To find which of 12 yttrium-doped crystals had a change in volume per atom of 0.65 % (tolerance 0.10 %), I calculated the change in volume per atom candidate by candidate using UPET with PET-OMat-S. Earlier calculations had given the distance to the site's neighbours for every candidate, listed below.

```
candidate  crystal structure                                                              defect  mean distance to neighbours (Å)
ThTc2Si2              I4/mmm  Y-doped, +1.6% biaxial strain in the (001) plane, cell of 25 atoms                            3.292
La2AlGaO6               I4/m                                           Y-doped, cell of 40 atoms                            2.702
Zr3HfO8                 Amm2                                           Y-doped, cell of 24 atoms                            2.293
HfNbC2                  Pmmm  Y-doped, +0.8% biaxial strain in the (100) plane, cell of 32 atoms                            2.358
Hf4BiAsP2              P-6m2                                           Y-doped, cell of 32 atoms                            2.668
BaZrO3                I4/mcm                                           Y-doped, cell of 40 atoms                            2.232
Zr3GeO8                I-42m                                           Y-doped, cell of 24 atoms                            2.338
SrGe2PbO6             P4/mmm                                           Y-doped, cell of 40 atoms                            2.640
HfSiO4              I4_1/amd                                           Y-doped, cell of 36 atoms                            2.301
CaCdF4                P4/mmm                                           Y-doped, cell of 24 atoms                            2.287
ZrHf                 WC type                                           Y-doped, cell of 36 atoms                            3.232
ScS                rock salt                                           Y-doped, cell of 54 atoms                            2.700
```

I relied on a trend seen in earlier results for yttrium-doped crystals: a larger distance to the site's neighbours mostly came with a smaller change in volume per atom. The search began with Y-doped Zr3GeO8, for which I got 3.13 %. The result was above the target, so the next candidate needed a larger distance to the site's neighbours. I chose Y-doped ZrHf (3.232 Å), which gave 0.69 %. The result was within the tolerance, so the search among the crystals ended here after two runs.